Among 13 crystals that contain indium, we are looking for one with a band gap of 0.4 eV, within 0.1 eV. We compute the band gap for one crystal after another, using HSE06 in VASP 6.6.1. The crystal structures were relaxed beforehand with PBEsol, and these calculations start from those structures. The mean atomic mass is known for each crystal on the list:

```
candidate     structure  mean atomic mass (u)
AlIn3SbN3          Pmm2                 66.90
AlGaIn2Sb3As       Amm2                 95.82
Al2InAsP2          Imm2                 50.94
YSc4Al2InN8          Pm                 34.35
In3SbAsP           P3m1                 95.35
In2BiSb            P4mm                140.09
AlGa4In3P8           Pm                 56.13
Al2Ga3InAs6        P31m                 68.96
In5SbAs2P2          R3m                 90.77
Al3In2As4P         Imm2                 64.12
GaIn3As4            R3m                 89.23
Na3In2CoO6         C2/m                 37.79
AlInSbP            Pmm2                 73.63
```

Among crystals that contain indium, earlier results show that a higher mean atomic mass mostly comes with a smaller band gap. This guides which candidate we try next. We begin with Al2InAsP2. The calculation gives 1.9 eV. The result exceeds the target. The next choice, GaIn3As4, has a higher mean atomic mass of 89.23 u and gives 0.4 eV. This result is close enough to 0.4 eV, which makes it the crystal we were after.